# Searching crystals of space group Cmmm for a wanted volume per atom

The target is a volume per atom of 12.881 Å³, within 0.400 Å³, among 12 crystals of space group Cmmm. Each candidate's volume per atom is calculated in turn with r2SCAN in VASP 6.6.1. The candidates and their known mean atomic masses are as follows.

```
candidate  mean atomic mass (u)
Sr4MgZnN4                  49.6
ScNi4Pt                    79.1
SnPb3Se4                  132.0
WMoSi4                     65.4
VSi                        39.5
KTa2AgS6                   70.1
Mn4AlInB4                  40.5
TaMo3                     117.2
Mg5ZnO6                    23.6
Al3Ni5                     46.8
MgHg3O4                    86.3
YAlIn2N4                   50.2
```

Earlier results for crystals of space group Cmmm point to a rule that holds for most of them: a higher mean atomic mass goes with a larger volume per atom. The candidates were picked on that basis. The search begins with Sr4MgZnN4, whose volume per atom is 19.618 Å³. Since the value is too high, the next choice is Mg5ZnO6, whose mean atomic mass is lower at 23.6 u. The result is 9.329 Å³. The linear estimate from the last two results is a mean atomic mass of about 32.6 u. The closest remaining candidate is VSi, at 39.5 u, giving 12.729 Å³. So this crystal is the one that was wanted, and no further candidates need to be checked.